I looked for the share of Ge replaced by Hf at which the volume per atom of Ge3N4 (Fd-3m) comes to 9.973 Å³, within 0.200 Å³, using PET-OMat-S+D3(BJ) in UPET. The setup allows runs at 0, 33.3, 66.7, 83.3 and 100 % and at no other settings.

Run one, at 33.3 %: 11.235 Å³.

That is too high, and one run does not show which way to go, so the second run is at 83.3 %. It gives 12.668 Å³.

Since that step went the wrong way, the next setting is 0 %, on the other side, giving 10.025 Å³.

The result is within the tolerance. The search is finished after three runs.